We wish to determine the strain along [001] under uniaxial stress that brings the minimum direct gap of AlIn5P6 (P-4m2) to 1.31 eV, to within 0.01 eV. The calculations are made in GPAW with HSE06@PBE. The geometry of each crystal was fixed in advance by a relaxation with PBE. Only the settings -2.4, -1.2, 0, +1.2 and +2.4 % are available for the calculations.

To begin with, we try 0 %, and the result is 1.43 eV. The result exceeds the target. With only one point, the right direction is unknown, so a second calculation follows at +2.4 %. It gives 1.32 eV. This lies within the tolerance, and we stop the search at this point.